This search targets a mean nearest-neighbour distance of 2.880 Å (within 0.001 Å) for Hf2Pd (I4/mmm), varying the biaxial strain in the (001) plane. All runs use r2SCAN in the unnamed plane-wave code. Runs can be performed at -1, -0.5, 0, +0.5 and +1 %, but not at any intermediate setting.

The first calculation, at 0 %, yields 2.874 Å. The result so far is too low. Since stretching a crystal usually moves its atoms apart, we move to +0.5 %, which gives 2.877 Å.

A linear estimate from the last two results points to about +1.00 %, so we run at +1 % and obtain 2.881 Å. The target is met at +1 %, with 2.881 Å, after three runs.